Target elastic constant C44: a search across crystals of space group P6_3/mmc that contain carbon

To find which of 10 crystals of space group P6_3/mmc that contain carbon has an elastic constant C44 of 62.00 GPa within 4.00 GPa, I calculated the candidates one by one with r2SCAN in the unnamed plane-wave code.

Earlier calculations provide the formation energy for each candidate, as listed in the following table.

<table>
<tr><th>candidate</th><th>formation energy (eV/atom)</th></tr>
<tr><td>Ta4SiC3</td><td>-0.658</td></tr>
<tr><td>Ti3SiC2</td><td>-0.973</td></tr>
<tr><td>Nb2SnC</td><td>-0.516</td></tr>
<tr><td>Ti3AlC2</td><td>-0.929</td></tr>
<tr><td>Al2GeC</td><td>-0.056</td></tr>
<tr><td>Hf3AlC2</td><td>-0.936</td></tr>
<tr><td>Nb2GaC</td><td>-0.636</td></tr>
<tr><td>Zr2RuC</td><td>-0.588</td></tr>
<tr><td>Zr2HfC</td><td>-0.531</td></tr>
<tr><td>Zr2AlC</td><td>-0.779</td></tr>
</table>

In earlier results for crystals of space group P6_3/mmc that contain carbon, the ones whose formation energy is higher mostly have an elastic constant C44 that is lower. This trend, which I apply only within crystals of space group P6_3/mmc that contain carbon, guided the choice.

For the first candidate, Ti3AlC2, the calculation gives 130.22 GPa.

Since the result exceeds the target, the next candidate has a higher formation energy. I took Zr2RuC (-0.588 eV/atom) and obtained 59.80 GPa.

The search therefore ends here, with this crystal as the one sought.